Finding the right volume per atom among crystals of space group C2/m

We search 12 crystals of space group C2/m for a volume per atom of 18.25 Å³, within 0.90 Å³, calculating one candidate after another with PBE as implemented in VASP.

The mean atomic mass is already known for each candidate and is listed below.

\begin{tabular}{lr}
\hline
candidate & mean atomic mass (u) \\
\hline
Si5Ge2 & 40.81 \\
NaH & 12.00 \\
Ti3Se & 55.64 \\
MgScC2N2 & 20.22 \\
Al2As5 & 61.22 \\
Zr2B3 & 42.98 \\
PbO2 & 79.73 \\
Hf3SnTe8 & 139.58 \\
NaTe2 & 92.73 \\
Zn3O & 53.03 \\
VAl4N5 & 22.89 \\
O & 16.00 \\
\hline
\end{tabular}

Earlier results for crystals of space group C2/m show that those with a higher mean atomic mass mostly have a larger volume per atom, which helps guide the choice here.

Our first calculation, for Zn3O, yields 13.39 Å³.

Too low, so a higher mean atomic mass is called for. The next choice is PbO2, at 79.73 u, and it yields 14.95 Å³.

From a linear estimate based on the last two results, the target lies at a mean atomic mass of about 136.21 u. Among those left, Hf3SnTe8 is nearest (139.58 u) and gives 34.98 Å³.

A linear estimate from the last two results points to a mean atomic mass near 89.59 u. The nearest remaining candidate is NaTe2, at 92.73 u, which yields 33.89 Å³.

Taken together, the results and the rule behind the search suggest that the wanted crystal has a mean atomic mass somewhere between 79.73 u and 92.73 u. Among the candidates not yet tried, there is none in that range, and so the search closes without a match. Of everything computed, PbO2's 14.95 Å³ came nearest.